Search for the pressure at which Ba2ZrTiO6 (Fm-3m) reaches a set lattice parameter a

I want to find the pressure at which Ba2ZrTiO6 (Fm-3m) has a lattice parameter a of 7.9358 Å, within 0.0100 Å. For this, I run rigid-ion Morse calculations in LAMMPS 22 Jul 2025. My calculations are restricted to the settings 0, 5, 10, 15 and 20 GPa, so I cannot evaluate any value in between.

Run 1 is at 0 GPa. It gives 8.1852 Å.

The result so far is too high. Since pressure usually shortens the lattice parameters, I move to 5 GPa, which gives 8.1104 Å.

From a straight line through the last two results, I expect the target near 16.7 GPa. At 15 GPa, the nearest setting I can use, the result is 7.9862 Å.

Drawing a straight line through the last two runs puts the target at roughly 19.1 GPa. I take 20 GPa, the nearest available, and get 7.9336 Å.

This is close enough to 7.9358 Å, so no further run is needed.